This search looked for a crystal among 10 cadmium-doped crystals whose change in volume per atom was 1.225 % to within 0.100 %. Each candidate was calculated separately with PBEsol in VASP 6.6.1. Earlier calculations had already given distance to the site's neighbours for every candidate. These values are listed below.

```
candidate      crystal structure                      defect  mean distance to neighbours (Å)
AlGa3In2SbAs5                 Cm  Cd-doped, cell of 36 atoms                            2.659
GaNO4                        I-4  Cd-doped, cell of 24 atoms                            2.156
Ba2Sn                       Pnma  Cd-doped, cell of 24 atoms                            3.705
Ga5InP6                     Pmm2  Cd-doped, cell of 24 atoms                            2.492
CaRh2                cubic Laves  Cd-doped, cell of 24 atoms                            3.058
AlGaB2N4                     R3m  Cd-doped, cell of 32 atoms                            2.076
Al2Ga3InN6                  P3m1  Cd-doped, cell of 48 atoms                            2.164
GdBi2IO4                  P4/mmm  Cd-doped, cell of 32 atoms                            2.426
Al2Pt               antifluorite  Cd-doped, cell of 24 atoms                            2.669
InAu2Bi                    P-6m2  Cd-doped, cell of 32 atoms                            2.893
```

Among cadmium-doped crystals, a larger distance to the site's neighbours had mostly gone with a smaller change in volume per atom in earlier results, and the choice was guided by this.

The first candidate was Cd-doped GdBi2IO4, with a change in volume per atom of -0.006 %. The result was below the target, so the next candidate had a smaller distance to the site's neighbours. This was Cd-doped AlGaB2N4 (2.076 Å), which gave 1.924 %. A straight line through the last two results put the target at a distance to the site's neighbours of about 2.203 Å. Of the remaining candidates, Cd-doped Al2Ga3InN6 came nearest, with 2.164 Å, and it gave 1.218 %. With a result within the tolerance around the target of 1.225 %, this crystal was taken as the match after three runs.